An elastic constant C33 of 86.9 GPa, within 5.0 GPa, is the target of this search among 13 crystals that contain magnesium. For each candidate, the elastic constant C33 is obtained from a separate PBE calculation in VASP. Below, each candidate is listed with its volume per atom from earlier calculations.

```
candidate,volume per atom (Å³)
BaMgS2 (R-3m),25.014
SrLi2MgP2O8 (P-3),11.001
Mg2SiSnN4 (I-4),12.474
Mg2PI (P3m1),25.628
Mg2HgTe2S (P3m1),31.154
Mg3SO2 (P-3m1),12.150
MgCd2S3 (P6_3mc),25.074
MgCdTe2 (P3m1),35.368
MgCd3O4 (P3m1),15.871
Mg2ZnCdS4 (I-42m),22.982
MgAl2As2 (R-3m),21.932
Mg3Se2S (I-4m2),25.548
MgO (wurtzite),12.141
```

Earlier results for crystals that contain magnesium show that those with a larger volume per atom mostly have a lower elastic constant C33. This is used to guide the choice of candidates.

1. For SrLi2MgP2O8, the first candidate, the calculated elastic constant C33 is 144.3 GPa.
2. A larger volume per atom is sought in the next candidate because the last result lies above the target. This leads to MgAl2As2, with 21.932 Å³, which gives 115.1 GPa.
3. Drawing a straight line through the last two points, the target should sit near a volume per atom of 32.489 Å³. Mg2HgTe2S is nearest among those left, with 31.154 Å³, and comes out at 66.0 GPa.
4. From the last two results, a linear estimate points to a volume per atom of roughly 27.229 Å³. Among those left, Mg2PI is closest with 25.628 Å³. It returns 89.6 GPa.

The search ends here, since this crystal reaches the target of 86.9 GPa within the tolerance after four runs.